The aim was to find the biaxial strain in the (10-10) plane at which the minimum direct gap of TiSi3O8 (P3m1) reached 4.01 eV, within 0.04 eV. This was determined by calculations with optB88-vdW in CP2K. The calculations used structures that had previously been relaxed with r2SCAN. The calculations were restricted to 0, +1.5, +3 and +4.5 %, and no other settings were available.

The initial setting was +4.5 %, for which 3.72 eV was obtained. Because the opening run sat at an extreme of the range and its result fell short of the target, the search continued from the one side left open. Setting +3 % was tried next and yielded 3.92 eV. Since the last step had not gone far enough, the next run was made beyond it, at 0 %, yielding 4.29 eV. As the target was between the results obtained at 0 % and +3 %, the setting +1.5 % was tried next, giving 4.11 eV. The target of 4.01 eV lay between the results for the neighbouring settings +1.5 % and +3 %, but neither came within the tolerance. The closer of the two was +3 %, with 3.92 eV. A straight-line interpolation between the two results placed the target at about +2.3 %.